# Finding the pressure that gives RbI (rock salt) the wanted volume per atom

This search looks for the pressure at which the volume per atom of RbI (rock salt) hits 45.55 Å³ to within 0.20 Å³, using r2SCAN as implemented in GPAW 26.7.0. The setup allows runs at 0, 0.5, 1 and 1.5 GPa and at nothing in between.

The first run, at 0.5 GPa, gives 48.53 Å³.

The value so far is too high. Since pressure lowers the volume per atom, the next setting to try is 1.5 GPa, which gives 45.58 Å³.

This is within the tolerance, and the search is complete after two runs.